Out of 11 crystals of space group Imm2, we want the one with a transverse speed of sound of 3.21 km/s within 0.08 km/s. The transverse speed of sound comes from PET-OMat-S calculations in UPET, done candidate by candidate.

We have the mean atomic mass for all candidates in hand. Here it is.

| candidate | mean atomic mass (u) |
|---|---|
| Cd5Te4Se | 115.1 |
| Eu2MnCrSb4 | 112.2 |
| CoPdRuSi6 | 48.3 |
| NiPdRuSi6 | 48.3 |
| Hg3TeSeS | 140.1 |
| MgZnCd2Se4 | 78.8 |
| HfTiNbN3 | 60.2 |
| Si3C | 24.1 |
| CoIrRuSi6 | 57.9 |
| Hf3VN4 | 80.3 |
| Zn3Te2Se | 88.4 |

Among crystals of space group Imm2, a higher mean atomic mass mostly goes with a lower transverse speed of sound, according to earlier results. This tells us where to look first.

We start with Zn3Te2Se, which gives 2.04 km/s. That is too low, so next we take a crystal with a lower mean atomic mass: CoPdRuSi6, whose mean atomic mass is 48.3 u. It gives 3.18 km/s. The result lies within the tolerance, so this crystal is the one we wanted.